We look for a crystal among 14 crystals that contain potassium with a band gap of 5.9 eV, to within 0.2 eV. Each candidate is calculated separately, using r2SCAN in VASP. The crystal structures were relaxed beforehand with PBE, a different method from the one used for these values. We already have the mean atomic mass for all candidates, as listed here.

```
candidate,mean atomic mass (u)
KZn4SbO3 (P-6m2),52
KNbF6 (P4_2/mcm),31
Rb3K3Ag2O2 (Pmmm),62
K4As3 (Cmcm),54
Cs2KInF6 (Fm-3m),53
KBiO2 (R-3m),70
K2TaNbO6 (P4/mmm),45
KAs4IO6 (P6/mmm),47
K2PdCl6 (Fm-3m),44
KScZr2O6 (P4/mmm),36
KHf2BiSe6 (P4/mmm),108
KNbS3 (R3m),46
KNaCo4Se4 (C2/m),61
K2AgBi (Cmcm),99
```

The search is guided by a trend seen in earlier results for crystals that contain potassium. Those with a higher mean atomic mass mostly have a smaller band gap.

1. The search begins with KBiO2, whose band gap is 1.2 eV.
2. Too low, so we choose a lower mean atomic mass. The next candidate is KNbF6 (31 u), which gives 6.0 eV.

That settles it after two runs: this crystal is the one we were looking for.